**Finding the biaxial strain in the (0001) plane that gives Al2SbAs (P3m1) a target density**

Using PET-OMat-S in UPET, I searched for the biaxial strain in the (0001) plane that gives Al2SbAs (P3m1) a density of 3.940 g/cm³, within 0.009 g/cm³. I could only run the calculations at -3, -2, -1 and 0 %.

My first run is at 0 % and yields 3.884 g/cm³. The value so far is too low. Since stretching a crystal usually lowers its density, I moved to −2 %, which gave 4.004 g/cm³. A linear estimate from the last two runs puts the target near −0.9 %, so I run at −1 %, the closest available setting. It gives 3.942 g/cm³. This is within the tolerance, so I stopped after three runs.